**Screening crystals that contain barium by formation energy**

Here we search 10 crystals that contain barium for a formation energy of -1.9337 eV/atom, to within 0.1000 eV/atom. Each candidate is calculated in turn with PBEsol, using GPAW.

The mean atomic mass of each candidate is already known and is listed below.

| candidate | structure | mean atomic mass (u) |
|---|---|---|
| BaHfFe2O6 | P4/mmm | 52.35 |
| Ba4ZrTi2SnO12 | Pmm2 | 52.35 |
| BaSrSn2S6 | P-6m2 | 65.47 |
| BaHfS3 | P3m1 | 82.40 |
| Ba2LaAg3O6 | P4/mmm | 69.43 |
| BaLaAu10 | Pmmm | 187.16 |
| BaSrMn2O6 | P-6m2 | 43.08 |
| BaMg2PbSb | Pmm2 | 102.98 |
| Ba2SO | R-3m | 80.68 |
| Ba3Hf2TiO9 | P-3m1 | 64.06 |

The choice is guided by a trend seen earlier for crystals that contain barium: those with a higher mean atomic mass tend to have a higher formation energy.

The first candidate is BaMg2PbSb, with a formation energy of -0.5381 eV/atom. That is too high, so a crystal with a lower mean atomic mass is next: BaSrMn2O6, whose mean atomic mass is 43.08 u. It gives -2.2585 eV/atom. The result is below the target. Moving to a higher mean atomic mass, we try BaHfFe2O6 (52.35 u), which gives -1.9822 eV/atom. This is the crystal we were looking for, found after three runs.